Problem: which of 14 crystals of space group P4/mmm has a minimum direct gap of 1.94 eV within 0.09 eV? The minimum direct gap is calculated one candidate at a time with PBEsol in CP2K. The geometries were taken from a prior relaxation with PBE. Known mean atomic mass of the candidates:

\begin{tabular}{lr}
\hline
candidate & mean atomic mass (u) \\
\hline
ZrTiPb2O6 & 64.95 \\
LaYAl2O6 & 37.78 \\
ScAlBi2O6 & 58.59 \\
Ca2TaAlO6 & 38.41 \\
Sr2ZrTiO6 & 41.03 \\
Sr2HfTiO6 & 49.76 \\
LaTi2AgO6 & 43.85 \\
Sr2ZrSnO6 & 48.12 \\
LuYAl2O6 & 41.38 \\
TaInSn2O6 & 62.92 \\
La2ScAlO6 & 44.58 \\
Hf2SeSF4 & 68.00 \\
BaCaZr2O6 & 45.59 \\
Ba2HfTiO6 & 59.70 \\
\hline
\end{tabular}

The choice is guided by earlier results for crystals of space group P4/mmm, in which a higher mean atomic mass was mostly accompanied by a smaller minimum direct gap.

1. Starting with LaYAl2O6, the calculated minimum direct gap is 3.35 eV.
2. Too high. Next: Ba2HfTiO6, with a higher mean atomic mass (59.70 u). Result: 1.96 eV.

This is the crystal sought. The search is complete after two runs.